A crystal with the wanted volume per atom, picked from crystals that contain potassium

Looking for a volume per atom of 16.5 Å³ within 0.9 Å³ among 11 crystals that contain potassium, calculating one candidate at a time with PBEsol in SIESTA 5.4.2.

The candidates with their known mean atomic mass:

| candidate | structure | mean atomic mass (u) |
|---|---|---|
| K2PdF4 | I4/mmm | 37 |
| KTaO3 | cubic perovskite | 54 |
| K4PbP2 | R-3m | 61 |
| K3Bi | Fm-3m | 82 |
| K2PtC2 | P-3m1 | 59 |
| KCuTe | P4/nmm | 77 |
| K2HfSb2S6 | P-3 | 63 |
| KNa2Sb | Heusler | 52 |
| RbKCuBr4 | I-4m2 | 73 |
| CsKICl | P4/mmm | 84 |
| KSnP | P6_3mc | 63 |

For crystals that contain potassium, past results show mean atomic mass and volume per atom mostly rising together: a higher mean atomic mass, a larger volume per atom. That steers the search.

K3Bi goes first and gives 38.9 Å³.

Since the value exceeds the target, the next candidate is KNa2Sb, whose mean atomic mass is lower at 52 u. Its result is 28.5 Å³.

The last result is above the target, so the search moves to a lower mean atomic mass. K2PdF4, with 37 u, gives 16.8 Å³.

This is the crystal we were looking for, found after three runs.